Question: at which biaxial strain in the (0001) plane does the density of InGaZnO4 (R3m) reach 6.11 g/cm³, within 0.01 g/cm³? We answer this with PBE+D3(BJ) calculations in CP2K 2026.2. The list of possible settings is fixed: -1.5, -0.75, 0, +0.75 and +1.5 %. Runs at other settings are not possible.

At +1.5 %, the first calculation gives 6.07 g/cm³. The last result is too low. The relevant physics is that stretching a crystal usually lowers its density. 0 % lies on the side this suggests. Its result is 6.17 g/cm³.

A straight line through the last two runs reaches the target at about +0.90 %. The nearest available setting is +0.75 %, which gives 6.12 g/cm³. That is close enough to 6.11 g/cm³. We stop after three runs.